The aim of this part of the work was to locate the strain along [100] under uniaxial stress for which the uniaxial stress of Si13Ge3 (Cm) equals -2.27 GPa within a tolerance of 0.20 GPa. The calculations were carried out with SevenNet-0 in SevenNet. Since runs are possible only at -2, -1, +1 and +2 %, the answer is restricted to these values.

At -1 %, the initial run gives -1.19 GPa.

It is known that more stretching needs more tensile stress. As the current result was too high, this pointed to -2 % as the next setting, and the run there gave -2.40 GPa.

This is close enough to the target of -2.27 GPa to fall within the tolerance, which ended the search.

If one interpolates between the runs, the target of exactly -2.27 GPa is reached near -1.89 %.